### Screening crystals of space group P-6m2 for a target maximum zone-centre phonon frequency without LO shift

Aim: find which of 11 crystals of space group P-6m2 has a maximum zone-centre phonon frequency without LO shift of 780.43 cm⁻¹, within 20.00 cm⁻¹. The maximum zone-centre phonon frequency without LO shift is calculated with MACE-MPA-0+D3(BJ) in MACE, one candidate at a time.

For each candidate, earlier calculations provide the bulk modulus. These values are listed below.

```
candidate	bulk modulus (GPa)
MoTeSe	48.3
LuSc2AlO6	167.9
Lu2YGaO6	153.1
AlGaIn2S6	91.4
In2SeS	33.2
Y2GaInS6	75.8
Lu2AlGaO6	171.5
Y2GaInO6	160.8
Y2GaInSe6	60.7
MgSc2SiO6	174.5
Lu2GaInO6	163.3
```

The choice uses a trend seen before in crystals of space group P-6m2. Crystals of this kind with a higher bulk modulus mostly have a higher maximum zone-centre phonon frequency without LO shift.

The search starts with Y2GaInS6. Result: 361.28 cm⁻¹. The last result is too low, so the search moves to a higher bulk modulus. LuSc2AlO6 (167.9 GPa) gives 782.28 cm⁻¹. The result is within the tolerance. This crystal is the answer. The search took two runs.